Suppose we need a crystal with an effective electron mass of 0.688 mₑ, within 0.030 mₑ, from a set of 11 crystals of four elements. Calculations with PW91 in GPAW 26.7.0 are done for one candidate after another. All structures were first relaxed with PBE and then used as they were.

The following table gives the band gap of the candidates, as found in earlier calculations.

| candidate | band gap (eV) |
|---|---|
| Li2HfMoO6 (C2) | 2.6 |
| Si2GeSnO8 (P1) | 3.1 |
| Ca4Al6SO12 (I-43m) | 3.7 |
| SrAgAsS3 (Cc) | 2.0 |
| Zn6TeSO4 (Cm) | 0.9 |
| ZnAl2P2I2 (C2) | 1.1 |
| Al3GaB2P6 (Pm) | 0.9 |
| NaHf2BiO6 (P4mm) | 2.8 |
| K2Pb2SbP (P3m1) | 0.3 |
| AgHgAsS3 (Cc) | 1.2 |
| ZnGaInTe4 (I-4) | 0.9 |

For crystals of four elements, a larger band gap mostly goes with a larger effective electron mass, as earlier results show. We use this to choose among the candidates.

We begin with AgHgAsS3, which gives 0.557 mₑ.

The value lies below the target, so the next candidate should have a larger band gap. We choose SrAgAsS3 (2.0 eV) and obtain 0.679 mₑ.

The result agrees with 0.688 mₑ within the tolerance, so this is the crystal that was sought.